### Finding the share of Sn replaced by Ge that gives Sn2BrN (single layer) the wanted film height

Using PBE in GPAW 26.7.0, I searched for the share of Sn replaced by Ge at which the film height of Sn2BrN (single layer) equals 8.05 Å, within a tolerance of 0.03 Å. Runs are possible only at the following settings: 0, 25, 50, 75 and 100 %.

The calculation at 25 %, the first of the series, gave 8.39 Å. Since the value was too high and the direction was not yet known, I made a second run at 0 %, obtaining 8.63 Å. Drawing a straight line through the last two results, one arrives at about 60 %. The closest setting available is 50 %, and it gave 8.14 Å. This was a step in the right direction but not a sufficient one, so I went on to 100 %. It gave 7.99 Å. On a straight line through the two latest runs, the target falls at about 80 %. The run at 75 %, the closest available, gave 8.07 Å. With this result the target is met within the tolerance, after five runs.